Matching a required maximum atomic spin moment within crystals of four elements

I want to find which of the 16 crystals of four elements reaches a maximum atomic spin moment of 2.68 μB, within 0.10 μB. To answer this I calculate one candidate at a time with PBEsol in GPAW.

From earlier calculations I already have the volume per atom of every candidate. They are listed here.

```
candidate    structure  volume per atom (Å³)
MnCd2Re5Ge4       Cmmm                17.440
MnIn2AgSe4       I-42m                27.084
Ba2VCrS6         P-3m1                21.009
TiTaCrN3         P-3m1                 9.465
CdFeTeO           Pmmm                17.790
TiRuCN          P4/mmm                 9.664
HfTa2VO8          C222                12.914
Cs2MnTlH6        Fm-3m                16.397
MnAlCoNi          P4mm                11.587
BaSrCo2O6        P-6m2                12.298
Cr4AlCuSe8       F-43m                19.905
CoPd4PtSi3          Pm                13.613
MnZnCdTe3         Imm2                30.505
Ba2MnWO6         Fm-3m                13.611
Fe2CoMo3B3        Amm2                10.133
FeNiPdPt          P2/m                13.096
```

I picked the candidate using earlier results for crystals of four elements, where the maximum atomic spin moment is mostly larger when the volume per atom is larger.

First run: CdFeTeO, giving 2.80 μB. Since the result is above the target, I picked a crystal with a smaller volume per atom: MnCd2Re5Ge4, at 17.440 Å³. It gives 2.65 μB. That is within tolerance of the target, so this is the crystal the search was for.